Selection of crystals of four elements by minimum direct gap

Among 13 crystals of four elements, one is sought whose minimum direct gap equals 2.7 eV, to within 0.2 eV. Candidates are calculated one after another with HSE06@PBE, using GPAW. The atomic positions and cell shapes were taken from earlier relaxations carried out with PBEsol.

The following table lists the candidates together with their mean atomic mass, which is already known.

| candidate | structure | mean atomic mass (u) |
|---|---|---|
| Al3In2AsP4 | Imm2 | 51 |
| HfSi2GeO8 | C2/m | 36 |
| BeCd2SeS2 | Imm2 | 63 |
| AlGaInP3 | Cm | 51 |
| Ba2CaB2O6 | C2/m | 39 |
| NaBiTeSe | R3m | 110 |
| Sr2ZrSnO6 | I4/m | 48 |
| Ge2BiSbTe5 | Cm | 124 |
| Ga4SbAs2P | P-42m | 73 |
| Mg2ZnCdO4 | Amm2 | 36 |
| Na2ZnSiO4 | C222_1 | 25 |
| BaZr2PbO6 | Cm | 62 |
| Zn2Cd4Te3Se3 | P3m1 | 100 |

Earlier results for crystals of four elements show that those with a higher mean atomic mass mostly have a smaller minimum direct gap, and this tendency guides the choice of candidates.

The search begins with Ge2BiSbTe5, for which the calculation gives 0.4 eV.

As the result is too low, Zn2Cd4Te3Se3 is chosen next, its mean atomic mass of 100 u being lower. It produces 0.9 eV.

Since the value falls short of the target, the search turns to a crystal with a lower mean atomic mass, namely Ga4SbAs2P (73 u). The result is 0.8 eV.

Against the expectation from the rule of thumb, Ga4SbAs2P gives a value further from the target. The mean atomic mass is therefore not the sole factor, and the search proceeds. Since the value falls short of the target, the search turns to a crystal with a lower mean atomic mass, namely Sr2ZrSnO6 (48 u). The result is 6.0 eV.

According to a straight line through the two most recent results, the target corresponds to a mean atomic mass of about 64 u. The candidate closest to this value is BeCd2SeS2, with 63 u, and it produces 2.6 eV.

With this value the search is complete, as this crystal meets the requirement.